The aim here is to find the pressure at which Zn2Cd3HgTe6 (P3m1) has a volume per atom of 31.134 Å³, within 0.200 Å³. The calculations use PBE in GPAW 26.7.0. The available runs cover 0, 1.5, 3, 4.5 and 6 GPa, and nothing in between or beyond.

A first calculation at 0 GPa comes out at 33.796 Å³. The value so far is too high. Since pressure lowers the volume per atom, the next setting to try is 3 GPa, which gives 31.552 Å³. That moved toward the target but fell short, so we continue to 4.5 GPa and get 30.685 Å³. The search ends without a match. The target of 31.134 Å³ falls between the results for 3 GPa and 4.5 GPa, two neighbouring settings, and neither comes close enough. The nearest is 3 GPa at 31.552 Å³, and a linear estimate puts the target at about 3.7 GPa.

The table below lists every run from the text above, from first to last.

| pressure (GPa) | volume per atom (Å³) |
|---|---|
| 0 | 33.796 |
| 3 | 31.552 |
| 4.5 | 30.685 |